# Search among sheets that contain sulfur for a target minimum direct gap

This search looked among 10 sheets that contain sulfur for one with a minimum direct gap of 1.540 eV, within 0.040 eV, calculating one candidate after another with LDA in GPAW.

The table below lists the mean nearest-neighbour distance of each candidate, taken from earlier calculations.

```
candidate                 form  mean nearest-neighbour distance (Å)
BiSbTe2S              2 layers                                 2.90
ZrS2       parallel, S over Zr                                 2.53
Al2SeS                3 layers                                 2.36
SbSBr             single layer                                 2.73
BiAsTe2S          single layer                                 2.79
Ga4TeSe2S         single layer                                 2.42
In4Te2SeS         single layer                                 2.62
HfSeS      parallel, S over Hf                                 2.55
HfSn2Se5S         single layer                                 2.61
Hf3Se5S           single layer                                 2.59
```

The choice was guided by earlier results for sheets that contain sulfur, in which a larger mean nearest-neighbour distance mostly went with a smaller minimum direct gap. First, Al2SeS was calculated: 2.338 eV. The value was above the target. A larger mean nearest-neighbour distance was needed, and Hf3Se5S, at 2.59 Å, gave 0.552 eV. By a straight line through the last two points, the target lay at a mean nearest-neighbour distance of about 2.46 Å. Among the remaining candidates Ga4TeSe2S was nearest (2.42 Å) and gave 1.561 eV. This was the crystal that was sought, and the search stopped after three runs.